For Zn2CdSe2S (Cm), we search for the strain along [100] under uniaxial stress that brings the volume per atom to 24.29 Å³, within 0.01 Å³. Each run uses PET-OMat-S in UPET 0.3.1. Only the settings -1, -0.5, 0, +0.5 and +1 % are available for a run, and the search stays within them.

We start at +1 % and obtain 24.42 Å³. So far the value is too high. We know that stretching a crystal usually gives it more volume. This points to +0.5 % as the next setting, and it yields 24.36 Å³. A linear estimate from the last two runs puts the target near -0.08 %. We run the nearest available setting, 0 %, and obtain 24.29 Å³. That is close enough to the target of 24.29 Å³, and the search ends here.

We now gather the runs described so far into one table, keeping the order in which they are carried out.

| strain (%) | volume per atom (Å³) |
|---|---|
| 1 | 24.42 |
| 0.5 | 24.36 |
| 0 | 24.29 |